This search goes through 17 films with (111) faces to find one with a surface energy of 1.2 J/m², within 0.1 J/m². The surface energy is calculated with PBEsol in VASP 6.6.1, one candidate at a time. The table below collects the mean nearest-neighbour distance for all candidates, known from earlier calculations.

<table>
<tr><th>candidate</th><th>crystal structure</th><th>film</th><th>mean nearest-neighbour distance (Å)</th></tr>
<tr><td>Ni2Si(111)</td><td>antifluorite</td><td>9.1 Å</td><td>2.24</td></tr>
<tr><td>K2S(111)</td><td>antifluorite</td><td>8.5 Å</td><td>3.17</td></tr>
<tr><td>MnNi3(111)</td><td>Cu3Au type</td><td>6.1 Å</td><td>2.45</td></tr>
<tr><td>Au3Pt(111)</td><td>Cu3Au type</td><td>4.7 Å</td><td>2.80</td></tr>
<tr><td>LiZn(111)</td><td>Fd-3m</td><td>14.0 Å</td><td>2.57</td></tr>
<tr><td>Al3Ag(111)</td><td>Cu3Au type</td><td>4.7 Å</td><td>2.85</td></tr>
<tr><td>Li2Te(111)</td><td>antifluorite</td><td>14.9 Å</td><td>2.76</td></tr>
<tr><td>Ru2P(111)</td><td>antifluorite</td><td>12.7 Å</td><td>2.36</td></tr>
<tr><td>SrF2(111)</td><td>fluorite</td><td>13.3 Å</td><td>2.48</td></tr>
<tr><td>Co(111)</td><td>fcc</td><td>14.0 Å</td><td>2.42</td></tr>
<tr><td>Mg3Sc(111)</td><td>Cu3Au type</td><td>10.3 Å</td><td>3.07</td></tr>
<tr><td>PbF2(111)</td><td>fluorite</td><td>17.0 Å</td><td>2.49</td></tr>
<tr><td>Cu3Pt(111)</td><td>Cu3Au type</td><td>10.6 Å</td><td>2.57</td></tr>
<tr><td>TaCo3(111)</td><td>Cu3Au type</td><td>8.3 Å</td><td>2.47</td></tr>
<tr><td>NiAu3(111)</td><td>Cu3Au type</td><td>6.8 Å</td><td>2.73</td></tr>
<tr><td>Fe(111)</td><td>bcc</td><td>5.6 Å</td><td>2.35</td></tr>
<tr><td>Na2O(111)</td><td>antifluorite</td><td>12.8 Å</td><td>2.39</td></tr>
</table>

Among films with (111) faces, those with a larger mean nearest-neighbour distance have mostly shown a lower surface energy in earlier results. That rule guides the choice here.

First on the list is Cu3Pt(111), which gives a surface energy of 1.7 J/m². The value lies above the target. A crystal with a larger mean nearest-neighbour distance is therefore next: NiAu3(111), whose mean nearest-neighbour distance is 2.73 Å. It gives 1.2 J/m². This time NiAu3(111) gives 1.2 J/m², which is within the tolerance. We can stop after two runs.